Which share of Mo replaced by W gives Mo (bcc) the wanted lattice parameter a?

Here I looked for the share of Mo replaced by W that gives Mo (bcc) a lattice parameter a of 3.137 Å, allowing a deviation of 0.001 Å. All runs used PBEsol in VASP 6.6.1. Since the calculations can only be done at 0, 25, 50, 75 and 100 %, the question really comes down to which of these settings gets closest.

Starting at 50 %, the value is 3.143 Å. Too high so far. To see which way the value moves, a second run was made at 0 %, with the result 3.132 Å. If the value changed linearly, the target would be reached near 23 %. So the next run is at 25 %, the nearest setting available, giving 3.137 Å. Since this is within the tolerance, the search is finished, with three runs in total.

Below are all the runs described above, listed in the order I made them.

```
share replaced (%)  a (Å)
50                  3.143
0                   3.132
25                  3.137
```